### Tuning the lattice parameter a of MgH2 (rutile) through the pressure

The aim of this part of the work was to locate the pressure for which the lattice parameter a of MgH2 (rutile) equals 4.256 Å within a tolerance of 0.010 Å. The calculations were carried out with PBEsol in VASP 6.6.1. Since runs are possible only at 0, 2.5, 5 and 7.5 GPa, the answer is restricted to these values.

The search started from 0 GPa, which gives a value of 4.469 Å. It is known that pressure usually shortens the lattice parameters. As the current result was too high, this pointed to 2.5 GPa as the next setting, and the run there gave 4.388 Å. From a linear estimate through the previous two runs, the target should lie at about 6.6 GPa. The closest setting that can be used is 7.5 GPa, and it gives 4.257 Å. The result is thus within the tolerance, and the search concluded after three runs in total.